**Biaxial strain in the (0001) plane as a means of adjusting the mean nearest-neighbour distance of HfTi3CN3 (R3m)**

We searched for the biaxial strain in the (0001) plane at which the mean nearest-neighbour distance of HfTi3CN3 (R3m) equals 2.180 Å to within 0.002 Å. All runs used r2SCAN as implemented in the unnamed plane-wave code. No setting other than 0, +1.5, +3 and +4.5 % is accessible to the calculations.

We started at 0 % and obtained 2.155 Å.

So far the result is too low. It is known that stretching a crystal usually moves its atoms apart. The search therefore moves to +1.5 %. There the value is 2.168 Å.

The last two runs define a straight line that meets the target at roughly +2.9 %. The nearest setting we could use was +3 %, and it gave 2.180 Å.

This meets the tolerance. In total, the search required three runs.

The table that follows reports each run in the order of calculation.

\begin{tabular}{lr}
\hline
strain (\%) & mean nearest-neighbour distance (Å) \\
\hline
0 & 2.155 \\
1.5 & 2.168 \\
3 & 2.180 \\
\hline
\end{tabular}